One candidate at a time, the band gap is calculated with HSE06+D3(BJ) in VASP until one of 13 crystals of two elements gives 5.34 eV within 0.30 eV. Geometries come from an earlier relaxation with PBEsol.

The table gives the known mean atomic mass of each candidate.

| candidate | structure | mean atomic mass (u) |
|---|---|---|
| Au2Bi | cubic Laves | 201.0 |
| SiC | zinc blende | 20.0 |
| CaCl2 | fluorite | 37.0 |
| GeO2 | Pbcn | 34.9 |
| SiC | wurtzite | 20.0 |
| NaF | rock salt | 21.0 |
| Si5C3 | P-43m | 22.1 |
| SiO2 | rutile | 20.0 |
| GaSb | CsCl type | 95.7 |
| BAs | zinc blende | 42.9 |
| SiC | P6_3mc | 20.0 |
| SiO2 | I4_1/amd | 20.0 |
| AlSb | P6_3/mmc | 74.4 |

Earlier results for crystals of two elements show that a higher mean atomic mass mostly goes with a smaller band gap. This guides the choice of the next candidate.

The first candidate, SiO2 (I4_1/amd), gives 8.19 eV.

Since the value is above the target, AlSb follows, with its higher mean atomic mass of 74.4 u. It gives 0.00 eV.

From a linear estimate the target lies at a mean atomic mass of about 38.9 u. CaCl2, with 37.0 u, comes nearest of those left and gives 6.28 eV.

A linear estimate through the last two points gives a mean atomic mass of about 42.6 u. Candidate BAs (42.9 u) is nearest and gives 1.85 eV.

No crystal found. The results and the search rule place the mean atomic mass of the wanted crystal between 37.0 u and 42.9 u. None of the remaining untried candidates lies in that interval. Nearest value: 6.28 eV, for CaCl2.